At which pressure does the density of Y3Sc4InN8 (Pm) reach 5.44 g/cm³, to within 0.01 g/cm³? Calculations with MACE-MPA-0 in MACE can answer that. Here the choice is restricted: a run can be set up at 0, 1.5, 3 and 6 GPa, but nowhere else.

To begin with, a calculation at 0 GPa yields 5.40 g/cm³.

It is well established that pressure raises the density. Given that the current value is too low, 3 GPa is the natural next choice, and it yields 5.49 g/cm³.

The last two points, joined by a straight line, suggest about 1.3 GPa. Taking the nearest setting, 1.5 GPa, the result is 5.45 g/cm³.

That meets the target within the tolerance, so no further runs are needed.